## Tuning the volume per atom of GeO2 (rutile) through the biaxial strain in the (100) plane

This search seeks the biaxial strain in the (100) plane for which the volume per atom of GeO2 (rutile) equals 9.73 Å³ within 0.01 Å³. All runs are revPBE+D3(BJ) calculations in Quantum ESPRESSO 7.5. Only the settings -1, 0, +1 and +2 % are available for calculation.

A first calculation at 0 % gives 9.56 Å³. The last result was too low. The relevant physical fact is that stretching a crystal usually gives it more volume. Accordingly, +2 % was chosen next. This run gave 9.73 Å³. This is within the tolerance. The search is complete.